Screening crystals of three elements for a target elastic constant C12

Which of 11 crystals of three elements has an elastic constant C12 of 61.57 GPa, within 2.00 GPa? The elastic constant C12 is calculated with revPBE+D3(BJ) in CP2K 2026.2, one candidate at a time.

For each candidate the volume per atom is already known from earlier calculations:

```
candidate	structure	volume per atom (Å³)
KPbBr3	cubic perovskite	41.2
AlBSb2	P-4m2	22.8
Al2AsP	R3m	20.9
GePbAs2	R3m	29.1
AlIn2As3	P3m1	26.1
TlPbBr3	cubic perovskite	40.2
ZnSnP2	I-42d	22.1
Cd5TeSe4	I-4m2	29.6
ZnGeP2	I-42d	19.4
Zn2SeS	P-4m2	20.7
Cd2SeS	P-4m2	26.6
```

In crystals of three elements, as earlier results show, the elastic constant C12 is mostly lower where the volume per atom is larger. This points to which candidate to take.

1. We begin with Cd5TeSe4. Its elastic constant C12 comes out as 32.56 GPa.
2. The value falls short of the target, which points to a crystal with a smaller volume per atom. Zn2SeS has 20.7 Å³, and its calculation gives 36.64 GPa.
3. This is too low, so the next candidate should have a smaller volume per atom: ZnGeP2, with 19.4 Å³. It gives 61.91 GPa.

This is the crystal we were looking for, so the search ends here.